Question: at which biaxial strain in the (0001) plane does the mean nearest-neighbour distance of Cd2PCl (R3m) reach 2.5325 Å, within 0.0010 Å? We answer this with PBEsol calculations in GPAW 26.7.0. Runs can be done at 0, +0.8, +1.6 and +2.4 % and nowhere else. Any answer has to come from one of these settings.

Starting point: 0 %. This gives 2.5188 Å. So far the result is too low. From physics, stretching a crystal usually moves its atoms apart. The next setting is chosen on the side this points to. +0.8 % gives 2.5254 Å. From a linear estimate, the target lies at about +1.66 %. We pick +1.6 %, the nearest available setting, and get 2.5328 Å. That is within the tolerance of the target. The search ends here.